Screening crystals of space group Pmmm for a target longitudinal speed of sound

Among 10 crystals of space group Pmmm, the aim is a longitudinal speed of sound of 5.167 km/s within 0.060 km/s. Candidates are calculated one after another with SevenNet-l3i5 in SevenNet.

From earlier calculations, the mean nearest-neighbour distance of every candidate is already known, as listed below.

```
candidate      mean nearest-neighbour distance (Å)
SiGeSn2O8                                   1.8991
Mn3Fe9Co4                                   2.4441
Mg2Cd2TeS3                                  2.7088
FeNiPt2                                     2.6459
CoNi2Pt                                     2.5095
MnFeCo2Ni2Pd2                               2.5573
InCuAgPt                                    2.8058
Co3Ni7PdPt                                  2.4878
MnFe2Co5Pt4                                 2.5324
CoNiRu2                                     2.5705
```

Earlier results for crystals of space group Pmmm show that those with a larger mean nearest-neighbour distance mostly have a lower longitudinal speed of sound. This guides the choice of candidates.

First comes FeNiPt2, whose longitudinal speed of sound comes out as 4.303 km/s. For Mn3Fe9Co4, chosen for its smaller mean nearest-neighbour distance of 2.4441 Å after a result that was too low, the calculation gives 5.582 km/s. The last two results, joined by a straight line, point to a mean nearest-neighbour distance of about 2.5096 Å. Taking CoNi2Pt (2.5095 Å), the closest remaining, gives 5.143 km/s. That is close enough to 5.167 km/s, so the search stops after three runs.